Among 10 crystals of three elements, I searched for one with a maximum zone-centre phonon frequency without LO shift of 406 cm⁻¹, within 10 cm⁻¹. The calculations used PET-MAD-S 1.6 in UPET 0.3.1, one candidate per run. Each candidate's mean nearest-neighbour distance is known from earlier calculations, as follows:

```
candidate         structure  mean nearest-neighbour distance (Å)
In5Sb4As                R3m                               2.7694
HfSi4C5                  Cm                               1.9026
Al2GaAs3               P3m1                               2.4559
Cs2AuF4              I4/mmm                               2.4262
Mg4TeS3                  Cm                               2.4964
BeSnAs2                 R3m                               2.3968
La2Br3Cl3               P-6                               3.0199
RbCdF3     cubic perovskite                               2.3864
Ba2SrS3                Immm                               3.1061
Zn4Te3Se              I-42m                               2.5423
```

Among crystals of three elements, a larger mean nearest-neighbour distance mostly goes with a lower maximum zone-centre phonon frequency without LO shift. That is what earlier results show. It guided my choice here.

The search began with La2Br3Cl3. That gives 235 cm⁻¹. This falls short. In5Sb4As has a smaller mean nearest-neighbour distance, 2.7694 Å, so I tried it next. It gives 210 cm⁻¹. In5Sb4As took the result further from the target. That shows the mean nearest-neighbour distance is only a rough guide. As the result is too low, the search moves to a smaller mean nearest-neighbour distance, choosing Cs2AuF4 (2.4262 Å). This gives 401 cm⁻¹. That settles it, after three runs in total.